Selecting from crystals of two elements by mean nearest-neighbour distance

We calculate the mean nearest-neighbour distance of 11 crystals of two elements one after another, with PBEsol in VASP, until one lands within 0.030 Å of 2.399 Å.

Already known for each candidate is the mean atomic mass, listed here:

```
candidate         mean atomic mass (u)
SiC (Cc)                            20
Rb2Hg7 (P-3m1)                     175
PdSi (CsCl type)                    67
AuSn4 (Ccce)                       134
CuIr (WC type)                     128
CrS2 (Fd-3m)                        39
Co5W (Pmmm)                         80
SiGe2 (C2/m)                        58
LuH2 (fluorite)                     59
PtTe (rock salt)                   161
AgMo (Cmmm)                        102
```

In crystals of two elements, a higher mean atomic mass usually comes with a larger mean nearest-neighbour distance, according to earlier results. The search relies on this.

1. The first candidate is PdSi, with a mean nearest-neighbour distance of 2.617 Å.
2. The value is too high. Next comes CrS2, with a lower mean atomic mass of 39 u, and it gives 2.319 Å.
3. From a straight line through the last two points, the target falls at a mean atomic mass of about 47 u. We take SiGe2 (58 u), the nearest one left, and get 2.384 Å.

This crystal is the one the search looks for, and the search ends after three runs.